## Screening iron-doped crystals that contain sulfur by substitution energy

8 iron-doped crystals that contain sulfur are candidates. Target substitution energy: 3.01 eV, within 0.04 eV. Each is calculated in turn with r2SCAN+D3(BJ) in VASP.

The table gives the change in volume per atom of each candidate, taken from earlier calculations.

```
candidate  crystal structure                      defect  change in volume (%)
WMoSeS3                 P3m1  Fe-doped, cell of 24 atoms                 -0.36
NbWS4                  P-6m2  Fe-doped, cell of 24 atoms                 -2.57
SiS2               CdI2 type  Fe-doped, cell of 27 atoms                 -0.49
WSeS                   P-6m2  Fe-doped, cell of 24 atoms                 -0.22
W3MoS8                  Pmm2  Fe-doped, cell of 24 atoms                 -0.38
TaMoSe2S2              P-6m2  Fe-doped, cell of 24 atoms                 -2.46
WMoSe2S2               P-3m1  Fe-doped, cell of 36 atoms                 -0.25
WMo3S8                  Imm2  Fe-doped, cell of 24 atoms                 -0.36
```

Earlier results for iron-doped crystals that contain sulfur show that those with a larger change in volume per atom mostly have a higher substitution energy. This guides the choice.

1. Start with Fe-doped NbWS4. Its substitution energy is 2.22 eV.
2. That is too low, so the next candidate has a larger change in volume per atom: Fe-doped TaMoSe2S2, with -2.46 %. It gives 2.51 eV.
3. The value lies below the target, and a candidate with a larger change in volume per atom is taken: Fe-doped SiS2 (-0.49 %), which gives 0.94 eV.
4. Contrary to the guide, Fe-doped SiS2 is further off. Change in volume per atom alone does not set the result. Continuing. To bring the result up, the search picks a crystal with a larger change in volume per atom: Fe-doped WSeS (-0.22 %). It gives 2.99 eV.

It is within tolerance, so this is the crystal sought.